**Searching crystals that contain aluminium for a target Debye temperature**

Target: a Debye temperature of 182 K, within 30 K. Candidates: 12 crystals that contain aluminium. Method: AM05 in VASP, one crystal per run.

Previous calculations provide the mean nearest-neighbour distance for every candidate:

```
candidate	structure	mean nearest-neighbour distance (Å)
AlAgTe2	P3m1	2.73
Al2NiRu	P4/mmm	2.53
AlGa2Sb3	I-4m2	2.66
AlN	wurtzite	1.89
AlN	rock salt	2.02
AlGa2As3	I-4m2	2.46
InAlN2	P-4m2	1.98
Al3SbAs2	I-4m2	2.51
AlN	P6_3/mmc	1.91
AlRu2Ge	P4/mmm	2.58
AlN	zinc blende	1.90
Mg2AlCuSe4	I-42m	2.45
```

For crystals that contain aluminium, previous results indicate that the Debye temperature mostly falls as the mean nearest-neighbour distance rises: a larger mean nearest-neighbour distance tends to mean a lower Debye temperature. The choice of candidate follows this trend.

We start with InAlN2. It gives 538 K.

Too high. We move to a crystal with a larger mean nearest-neighbour distance, namely Mg2AlCuSe4 (2.45 Å), which gives 263 K.

A straight line through the last two results suggests a mean nearest-neighbour distance near 2.59 Å. AlRu2Ge, at 2.58 Å, is the nearest remaining candidate and yields 492 K.

The result for AlRu2Ge moved away from the target, against the rule of thumb, so mean nearest-neighbour distance is not all that counts. The search continues. Since the value is too high, the next choice is AlAgTe2, whose mean nearest-neighbour distance of 2.73 Å is larger. It yields 190 K.

This crystal meets the target of 182 K within the tolerance, so it is the one we were looking for, found after four runs.